The maximum zone-centre phonon frequency without LO shift of BaZrO3 (cubic perovskite) as a function of pressure

Calculations with rigid-ion Morse in LAMMPS are used to answer one question: at which pressure does BaZrO3 (cubic perovskite) reach a maximum zone-centre phonon frequency without LO shift of 810.92 cm⁻¹, within 6.00 cm⁻¹? Only a fixed set of settings can be run: 0, 3, 6 and 12 GPa.

Our first run is at 3 GPa. It yields 846.60 cm⁻¹. The result is too high, but one point alone does not show the direction. A second run at 0 GPa gives 814.65 cm⁻¹. We are now within the tolerance, and the search is complete.